PbF2 (fluorite): reaching a target volume per atom by varying the biaxial strain in the (110) plane

The task is to find the biaxial strain in the (110) plane at which PbF2 (fluorite) has a volume per atom of 16.928 Å³. A deviation of 0.020 Å³ is allowed. Each run uses PBEsol in VASP. Settings in between cannot be run. The allowed settings are -1.6, -0.8, 0, +0.8 and +1.6 %.

We begin with +0.8 %. This gives 17.171 Å³.

The last result was too high. The next step follows from the fact that stretching a crystal usually gives it more volume. We therefore try 0 %. The run gives 17.053 Å³.

By a straight line through the last two points, the target lies at about −0.85 %. We run at −0.8 %, the nearest setting. This gives 16.934 Å³.

This value is close enough to the target. No further runs are needed.